Finding the share of Nb replaced by Ta that gives NbC (rock salt) a chosen density

Here the share of Nb replaced by Ta serves as the setting to be tuned. The goal is a density of 14.56 g/cm³ for NbC (rock salt), within 0.30 g/cm³, as calculated with r2SCAN in VASP. The available runs cover the settings 0, 25, 50, 75 and 100 %. No other setting can be run.

Starting at 75 %, the calculation returns 12.64 g/cm³.

The first value falls below the target. A second run at 100 % is needed to find the direction, and it gives 14.37 g/cm³. The target was 14.56 g/cm³, and this result lies within the tolerance. The search therefore ends.